**Choice of biaxial strain in the (100) plane to reach a specified volume per atom for Si10GeSn5 (P2)**

This section determines, by PBEsol calculations in VASP, the biaxial strain in the (100) plane that brings the volume per atom of Si10GeSn5 (P2) to 24.13 Å³ with a tolerance of 0.05 Å³. Calculations can be run only at the following settings: -1, 0, +1 and +2 %.

Starting at 0 % yields 24.22 Å³.

It is known that stretching a crystal usually gives it more volume. With the present value too high, the search therefore moves to -1 %, which returns 23.97 Å³. The target of 24.13 Å³ falls between the results for -1 % and 0 %, two neighbouring settings, and outside the tolerance of both. The search therefore closes with no setting found. The nearest result is 24.22 Å³, from 0 %, and a straight-line estimate places the target at about -0.4 %.